Task: find the biaxial strain in the (001) plane at which the density of GaP (zinc blende) reaches 4.19 g/cm³, within 0.01 g/cm³. Calculations use PBEsol in ABINIT 10.8.3. We can run at -3, -2, -1 and 0 % and at no other setting.

The first run is at 0 %. It gives 4.15 g/cm³. Current result: too low. From physics, stretching a crystal usually lowers its density. So the search moves to -1 %. Result: 4.19 g/cm³. The result is close enough to 4.19 g/cm³. The search ends here, after two runs.